This search looked for a crystal among 12 crystals of space group R3m that contain phosphorus with a band gap of 0.756 eV, within 0.060 eV. The band gap was computed one candidate at a time, with r2SCAN in the unnamed code. All crystals had first been relaxed with PBE, and these structures were then used for the calculations.

The table below gives the mean atomic mass of every candidate, which was known before the search.

```
candidate  mean atomic mass (u)
AlInP2                    50.94
Ga7As6P                   69.18
CdRuSbP                   91.55
CdRuBiP                  113.36
In7As6P                   91.73
K4ZnAsP                   46.81
LaErAsP                  103.02
CdRuAsP                   79.84
Al2AsP                    39.96
Ga4InP5                   54.86
In2AsP                    83.88
AlInAsP                   61.92
```

The choice was guided by earlier results for crystals of space group R3m that contain phosphorus, in which a higher mean atomic mass was mostly found together with a smaller band gap.

I started with AlInP2, which gave 1.520 eV.

The value was too high. The next candidate therefore had a higher mean atomic mass: CdRuAsP, with 79.84 u, which gave 0.000 eV.

A linear estimate based on the last two results gave a mean atomic mass of about 65.47 u. The closest remaining candidate, AlInAsP at 61.92 u, gave 1.534 eV.

A linear estimate from the last two results placed the target at a mean atomic mass of about 71.01 u. The nearest candidate left was Ga7As6P (69.18 u), which gave 0.776 eV.

The result was within the tolerance, so this crystal was the one looked for.